# Which of the crystals of space group R3m that contain antimony reaches the wanted minimum direct gap?

We search 12 crystals of space group R3m that contain antimony for one with a minimum direct gap of 0.800 eV, within 0.030 eV, and calculate each candidate in turn with r2SCAN in VASP.

The following table gives the mean atomic mass, known in advance, for each candidate.

```json
[
  {"candidate": "Al4InSb5", "mean atomic mass (u)": 83.15},
  {"candidate": "AlInSbP", "mean atomic mass (u)": 73.63},
  {"candidate": "Al7Sb2P5", "mean atomic mass (u)": 41.95},
  {"candidate": "AlInSbAs", "mean atomic mass (u)": 84.62},
  {"candidate": "Al2BiSb", "mean atomic mass (u)": 96.18},
  {"candidate": "Al5SbAsP3", "mean atomic mass (u)": 42.45},
  {"candidate": "AlSbPN", "mean atomic mass (u)": 48.43},
  {"candidate": "InBSbP", "mean atomic mass (u)": 69.59},
  {"candidate": "BiSbSe3", "mean atomic mass (u)": 113.53},
  {"candidate": "Ag6SbPTe6", "mean atomic mass (u)": 111.83},
  {"candidate": "Al2Ga2Sb3As", "mean atomic mass (u)": 79.20},
  {"candidate": "B5SbAs4", "mean atomic mass (u)": 47.55}
]
```

Earlier results for crystals of space group R3m that contain antimony show that those with a higher mean atomic mass mostly have a smaller minimum direct gap. We use this to guide the choice.

First comes AlInSbAs, with a result of 0.406 eV.

The result is too low. Next comes InBSbP, whose mean atomic mass is lower at 69.59 u, and it yields 0.808 eV.

We reach the target with InBSbP at 0.808 eV, after two runs in all.